The target is a surface energy of 3.5 J/m², with a tolerance of 0.1 J/m². The candidates are 13 films with (11-20) faces. The surface energy comes from r2SCAN calculations in VASP, one crystal at a time.

The table lists the mean nearest-neighbour distance of each candidate, taken from earlier calculations.

| candidate | crystal structure | film | mean nearest-neighbour distance (Å) |
|---|---|---|---|
| AlGaInAs3(11-20) | P3m1 | 4.1 Å | 2.43 |
| Al2GaIn2P5(11-20) | R3m | 8.0 Å | 2.37 |
| MgCdSe2(11-20) | R3m | 8.6 Å | 2.55 |
| Sn3Te2Se(11-20) | P-3m1 | 6.5 Å | 2.97 |
| KZnP(11-20) | P6_3/mmc | 8.1 Å | 2.55 |
| TiNbC2(11-20) | R-3m | 7.7 Å | 2.12 |
| ZnHgSeS(11-20) | R3m | 6.0 Å | 2.39 |
| NbP(11-20) | WC type | 6.6 Å | 2.47 |
| ZrSiC2(11-20) | R3m | 9.9 Å | 1.93 |
| GaAlP2(11-20) | P3m1 | 7.7 Å | 2.32 |
| GeSnSeS(11-20) | R3m | 8.0 Å | 2.55 |
| AlBN2(11-20) | R3m | 4.3 Å | 1.57 |
| Ca2N(11-20) | R-3m | 3.6 Å | 2.20 |

Earlier results for films with (11-20) faces show that a larger mean nearest-neighbour distance mostly goes with a lower surface energy. This guides the choice of candidates.

Starting with NbP(11-20) gives 2.4 J/m².

This is too low. A crystal with a smaller mean nearest-neighbour distance is next: TiNbC2(11-20), with 2.12 Å. It gives 3.5 J/m².

This crystal is the one sought. The search ends.